Among 13 crystals of space group I-4m2, one with a mean nearest-neighbour distance of 2.362 Å to within 0.020 Å is sought. Candidates are calculated one after another, using r2SCAN+rVV10 in the unnamed plane-wave code. The following table lists the mean atomic mass, already known, for each candidate.

| candidate | mean atomic mass (u) |
|---|---|
| InAgAu2 | 154.16 |
| Si2Ge | 42.93 |
| InNiAu2 | 141.86 |
| GeSb2Te2S2 | 90.78 |
| InAu2Pd | 153.79 |
| GeSb2Te4 | 118.08 |
| AlGa2In2P5 | 55.09 |
| GeBi2Te2S2 | 115.70 |
| MgZn4S5 | 44.61 |
| GeSn2 | 103.35 |
| SrCu4PbO4 | 61.30 |
| SrTaNiAs2 | 95.42 |
| SrTiNiAs2 | 68.80 |

The selection relies on a trend seen in earlier results for crystals of space group I-4m2: a higher mean atomic mass mostly accompanies a larger mean nearest-neighbour distance.

For the first candidate, SrTiNiAs2, the mean nearest-neighbour distance comes out as 2.624 Å. Since the value exceeds the target, the search moves to a lower mean atomic mass and takes Si2Ge (42.93 u). Its result is 2.375 Å. Si2Ge meets the target with 2.375 Å, after two runs.